## A target Young's modulus among crystals of four elements

The task is to find, among 9 crystals of four elements, a crystal with a Young's modulus of 49.36 GPa, to within 10.00 GPa, calculating one candidate at a time with PET-OMAD-S in UPET.

Earlier calculations provide the mean nearest-neighbour distance for all of the candidates, collected in this table:

```
candidate            mean nearest-neighbour distance (Å)
AlGa2BN4 (P3m1)                                     1.78
YSc3GaN5 (Cm)                                       2.18
Al4Ga2Sb3As3 (Cm)                                   2.51
Ga2CuAgSe4 (P1)                                     2.39
ScAl2GaN4 (P2/m)                                    2.07
TiNbAlC (P-6m2)                                     2.30
Nb3V2CN4 (Immm)                                     2.11
Mg4AgAu3Sb4 (P-43m)                                 2.78
Hf3TiSi2C6 (P31m)                                   1.99
```

Earlier results for crystals of four elements show that a larger mean nearest-neighbour distance mostly goes with a lower Young's modulus, and we use that to pick the next candidate.

1. We start with Nb3V2CN4, and its Young's modulus comes out as 350.85 GPa.
2. We're above the target, so we pick Mg4AgAu3Sb4, whose mean nearest-neighbour distance of 2.78 Å is larger. That gives 55.51 GPa.

That settles it: this crystal is the one we were looking for.